## Finding the pressure that gives Si2GeO6 (C222) a chosen lattice parameter b

Using MACE-MPA-0 in MACE 0.3.16, we look for the pressure that gives Si2GeO6 (C222) a lattice parameter b of 8.736 Å, within 0.030 Å. Calculations are available only at the following settings: 0, 3, 6, 9 and 12 GPa.

Starting at 12 GPa, we find 8.588 Å.

The value so far is too low. Since pressure usually shortens the lattice parameters, the next setting lies on the side that corrects this, and it is 6 GPa. It gives 8.879 Å.

The last two runs, joined by a straight line, point to roughly 8.9 GPa. At 9 GPa, the nearest available setting, the result is 8.744 Å.

This lies within the tolerance of the target, so the search ends after three runs.